You wanted to know which of the 12 crystals with the rock-salt structure has a lattice parameter a of 6.068 Å, within 0.090 Å. Since the lattice parameter a has to be calculated for one candidate at a time, I ran them one after another with vdW-DF-cx in SIESTA.

The mean atomic mass was known beforehand for all candidates, and I have listed it in the table below.

| candidate | mean atomic mass (u) |
|---|---|
| LaSb | 130 |
| LaTe | 133 |
| VN | 32 |
| TaN | 97 |
| TaC | 96 |
| CdTe | 120 |
| MgS | 28 |
| PbSe | 143 |
| ScN | 29 |
| ZnO | 41 |
| ZrN | 53 |
| VC | 31 |

Earlier results for crystals with the rock-salt structure show that those with a higher mean atomic mass mostly have a larger lattice parameter a, and I used this to guide the choice.

The first candidate was LaTe, with a lattice parameter a of 6.428 Å. That is too high, so next I took a crystal with a lower mean atomic mass: CdTe, whose mean atomic mass is 120 u. It gave 6.044 Å. That makes this crystal the one being looked for, and the search stops here.